Among 9 crystals that contain oxygen, a crystal is sought whose band gap equals 3.24 eV, within 0.20 eV. Each candidate is calculated in turn with PBEsol in the unnamed plane-wave code.

Known from earlier calculations, the shortest interatomic distance of the candidates is as follows.

| candidate | shortest distance (Å) |
|---|---|
| ZrTiO4 (P2_12_12) | 1.88 |
| ZnSnO3 (R3c) | 1.99 |
| BaZrO3 (cubic perovskite) | 2.09 |
| BaZnBO3F (P-6) | 1.38 |
| AlHO2 (Cmc2_1) | 1.02 |
| SiO2 (rutile) | 1.77 |
| MgSnO3 (R-3) | 2.04 |
| LaFeAsO (P4/nmm) | 2.31 |
| HfSiO4 (I4_1/amd) | 1.63 |

Among crystals that contain oxygen, a larger shortest interatomic distance has mostly gone with a smaller band gap in earlier results. The choice of candidate follows this.

Calculation begins with AlHO2, which gives 5.40 eV. Since the result exceeds the target, the next candidate is BaZnBO3F, with a larger shortest interatomic distance of 1.38 Å. Its result is 3.72 eV. From a straight line through the two latest points, a shortest interatomic distance of about 1.48 Å is expected to meet the target. Next comes HfSiO4, whose shortest interatomic distance of 1.63 Å is the closest available, with a result of 5.38 eV. The result for HfSiO4 moved away from the target, against the rule of thumb, so the shortest interatomic distance is not all that determines the outcome. The search continues. A larger shortest interatomic distance is needed after this high result, and BaZrO3, at 2.09 Å, is calculated next, giving 3.18 eV. With this value inside the tolerance, the search is complete after four runs.